**Search over biaxial strain in the (0001) plane for a chosen volume per atom of In2CS (R3m)**

This search determined the biaxial strain in the (0001) plane at which the volume per atom of In2CS (R3m) equalled 19.8 Å³ within 0.1 Å³, using LDA in CP2K 2026.2. Only the settings -2, -1, 0, +1 and +2 % were open to calculation.

Starting at 0 %, the calculation returned 20.1 Å³.

It was known that stretching a crystal usually gives it more volume. As the value was too high, -2 % was chosen next, and it gave 19.5 Å³.

A linear estimate from the last two runs gave about -1.0 %, and the calculation was therefore made at -1 %, the nearest setting, yielding 19.8 Å³.

This met the tolerance, and the search stopped after three runs.

The runs described above are listed below in the order in which they were made.

<table>
<tr><th>strain (%)</th><th>volume per atom (Å³)</th></tr>
<tr><td>0</td><td>20.1</td></tr>
<tr><td>-2</td><td>19.5</td></tr>
<tr><td>-1</td><td>19.8</td></tr>
</table>